The task is to find the biaxial strain in the (010) plane that brings the in-plane stress of CaCdPtSn (Amm2) to -2.768 GPa, within 0.200 GPa. Each run is a calculation with MACE-MPA-0 in MACE. Runs are possible at -3, -1.5, +1.5 and +3 %, and at no other setting.

The first run, at +3 %, gives 1.801 GPa. So far the result is too high. It is known that more stretching needs more tensile stress. The search therefore moves to -1.5 %. The value there is -1.265 GPa.

A straight line through the two latest results suggests about -3.7 %. Since -3 % is the nearest setting, we run there. It gives -2.839 GPa. This is within the tolerance. No further run is needed.